Which of these 12 crystals that contain sodium has a minimum direct gap of 1.9 eV, within 0.2 eV? I calculate the minimum direct gap one candidate at a time, with AM05 in Quantum ESPRESSO. Structural relaxation was done separately, with r2SCAN.

The mean atomic mass of each candidate is already known:

```json
[
  {"candidate": "Na3YF6", "structure": "Fm-3m", "mean atomic mass (u)": 27.19},
  {"candidate": "Na3GaF6", "structure": "Fm-3m", "mean atomic mass (u)": 25.27},
  {"candidate": "NaAuRe2O8", "structure": "I-4", "mean atomic mass (u)": 60.03},
  {"candidate": "NaNbO3", "structure": "Amm2", "mean atomic mass (u)": 32.78},
  {"candidate": "Na3BN2", "structure": "P2_1/c", "mean atomic mass (u)": 17.97},
  {"candidate": "Na3TlF6", "structure": "Fm-3m", "mean atomic mass (u)": 38.73},
  {"candidate": "NaAgO", "structure": "I4/mmm", "mean atomic mass (u)": 48.95},
  {"candidate": "Na2TaNbO6", "structure": "Fm-3m", "mean atomic mass (u)": 41.58},
  {"candidate": "Na3InF6", "structure": "Fm-3m", "mean atomic mass (u)": 29.78},
  {"candidate": "NaIO3", "structure": "R3m", "mean atomic mass (u)": 39.58},
  {"candidate": "NaCNO", "structure": "R3m", "mean atomic mass (u)": 16.25},
  {"candidate": "Na3ScF6", "structure": "Fm-3m", "mean atomic mass (u)": 22.79}
]
```

Among crystals that contain sodium, a higher mean atomic mass has mostly gone with a smaller minimum direct gap in earlier results. This guides my choice. The first calculation, for NaCNO, gives 4.8 eV. Too high. Moving to a higher mean atomic mass, the next choice is Na3TlF6 (38.73 u), which yields 3.5 eV. The result is above the target, so the next pick has a higher mean atomic mass. That is NaAgO, with 48.95 u, and it gives 1.4 eV. Linear estimate: the target lies near a mean atomic mass of 46.52 u. The closest remaining candidate is Na2TaNbO6 (41.58 u), which gives 1.9 eV. That is the crystal sought. I needed four runs to find it.